## Screening crystals of space group Im-3m for a chosen minimum direct gap

With PBEsol in VASP, the minimum direct gap of 12 crystals of space group Im-3m is calculated in turn to find one within 0.200 eV of 4.970 eV.

The formation energy of the candidates, taken from earlier calculations, is listed below.

```
candidate,formation energy (eV/atom)
Cs4GePb3Br12,-1.361
Cs3RbBr4,-1.875
K4Br3Cl,-1.828
La3YSc4O12,-3.375
Cs3RbCl4,-1.977
Cs3RbI4,-1.679
Cs4ZnCl6,-1.755
Cs4Br3Cl,-1.916
Cs4CdPb3Br12,-1.393
Rb4Br3Cl,-1.854
Cs4SnPb3Br12,-1.392
Cs3RbF4,-2.584
```

The choice is guided by earlier results for crystals of space group Im-3m: where the formation energy is higher, values of minimum direct gap are mostly lower. The first candidate is Cs3RbF4, with a minimum direct gap of 6.051 eV. The value is too high, so Cs3RbCl4 is tried next for its higher formation energy of -1.977 eV/atom. It gives 4.957 eV. The search therefore ends here with the crystal sought.